Finding a crystal with a given surface energy among films that contain strontium

Which of 12 films that contain strontium has a surface energy of 0.608 J/m², within 0.040 J/m²? The surface energy is calculated for one candidate at a time, with PBEsol in VASP 6.6.1. The mean nearest-neighbour distance of every candidate is known from earlier calculations. Here they are.

```
candidate        crystal structure    film  mean nearest-neighbour distance (Å)
SrAlSi(11-20)                P-6m2   6.4 Å                               2.6974
SrCaMg4(10-10)              P6_3mc  11.0 Å                               3.2548
SrLaGaO4(100)                 I4mm   9.6 Å                               2.0944
SrHfO3(100)                   Pnma   8.6 Å                               2.0970
SrHfBiSb(11-20)                R3m   8.5 Å                               2.9265
SrLaPd4As4(010)               C2/m   6.5 Å                               2.6021
SrMgSe2(110)                P4/mmm   5.9 Å                               2.7594
SrB6(110)                    Pm-3m  11.8 Å                               1.8733
BaSrBi(100)                 I4/mmm   7.6 Å                               3.4548
SrMg2CO(11-20)                P3m1   5.6 Å                               2.1727
BaSrI2F2(010)               P2_1/m   9.1 Å                               2.6668
Sr2TiSnO6(100)                I4/m   5.6 Å                               2.0056
```

Earlier results for films that contain strontium help here. In these, the surface energy is mostly lower when the mean nearest-neighbour distance is larger.

We begin with Sr2TiSnO6(100) and get 0.975 J/m². Above the target. The next candidate, SrMg2CO(11-20), has a larger mean nearest-neighbour distance of 2.1727 Å. It gives 1.018 J/m². This is further from the target, not closer. So the mean nearest-neighbour distance is not the only factor. We go on with the search after SrMg2CO(11-20). To bring the value down, we pick a crystal whose mean nearest-neighbour distance is larger: SrLaPd4As4(010), at 2.6021 Å. The result is 1.071 J/m². The result for SrLaPd4As4(010) moved away from the target. This goes against the rule of thumb. So the mean nearest-neighbour distance is not all that counts. The search goes on. Since the result is above the target, a crystal with a larger mean nearest-neighbour distance comes next. SrHfBiSb(11-20), at 2.9265 Å, gives 0.780 J/m². A straight line through the last two results puts the target at a mean nearest-neighbour distance of about 3.1182 Å. Of those left, SrCaMg4(10-10) comes nearest, with 3.2548 Å. It gives 0.635 J/m². This is the crystal we were looking for.